This search aimed to find the share of S replaced by Se that brings the volume per atom of Cd2TeS (P3m1) to 30.66 Å³, within 0.09 Å³. All runs used PBEsol in VASP 6.6.1. Runs were only possible at 0, 25, 50, 75 and 100 %.

The search began at 100 %. The result was 31.18 Å³.

After the first run at the end of the range gave too high a value, the only settings left were on one side of it. We ran 50 % next. The result was 30.22 Å³.

Following a straight line through the last two points, the target should be reached near 73 %. We used 75 %, the nearest available setting, and obtained 30.69 Å³.

It lay within the tolerance, and the search stopped there.